At which pressure does the maximum zone-centre phonon frequency without LO shift of GaAlP2 (P3m1) come to 427.78 cm⁻¹, within 0.60 cm⁻¹? We find out with SevenNet-l3i5+D3(BJ) in SevenNet. Only a fixed set of settings is available: 0, 0.5, 1, 1.5 and 2 GPa.

We start at 0.5 GPa. The result is 424.68 cm⁻¹. This is below the target. We do not yet know the direction, so a second run at 1.5 GPa follows. It yields 430.34 cm⁻¹. Fit a straight line to the last two points. It predicts the target at about 1.05 GPa. At 1 GPa, the nearest setting, we obtain 427.47 cm⁻¹. This meets the target of 427.78 cm⁻¹. The search ends.